# Matching a target minimum direct gap within a set of crystals of space group Cm

Using PBEsol in GPAW 26.7.0, we went through 11 crystals of space group Cm one candidate at a time, looking for one with a minimum direct gap of 1.2 eV, within 0.1 eV. The geometries used throughout were relaxed beforehand with r2SCAN, a different method from the one used for the properties.

For guidance we list the known mean atomic mass of each candidate:

| candidate | mean atomic mass (u) |
|---|---|
| ZnHgSnTe3 | 128 |
| ZnCdHgTe3 | 127 |
| GePbSb2TeSe4 | 107 |
| Zn6Se5S | 68 |
| Pb2TeS | 144 |
| AlGaIn2P4 | 56 |
| AlIn3N4 | 53 |
| HfSnS3O | 68 |
| BaMgCl2F2 | 45 |
| AlGaIn2As4 | 78 |
| Ba2SrTi3O9 | 43 |

We are guided by earlier results for crystals of space group Cm, in which a higher mean atomic mass mostly came with a smaller minimum direct gap.

We begin with HfSnS3O, whose minimum direct gap comes out at 0.3 eV. The result falls short of the target, which points to a lower mean atomic mass. We therefore take Ba2SrTi3O9 (43 u) and obtain 2.4 eV. Following a straight line through the previous two results, the target lies at a mean atomic mass of about 57 u. We therefore take AlGaIn2P4, whose mean atomic mass of 56 u is closest among the rest, and obtain 1.2 eV. This meets the target of 1.2 eV within the tolerance, so the search ends with this crystal.